This entry determines the biaxial strain in the (001) plane at which the strain normal to the plane of AlGa6SbAs6 (Cm) reaches -0.625 %, within 0.100 %, using PET-OMat-S calculations in UPET. Runs exist for -1.6, -0.8, +0.8 and +1.6 % only.

A first calculation at -1.6 % returns 1.128 %.

At this point the value is too high. From physics, a crystal that is stretched in a plane usually gets thinner across it, so +0.8 % comes next, with a result of -0.567 %. That result meets the target of -0.625 % within the tolerance, so no further runs are needed.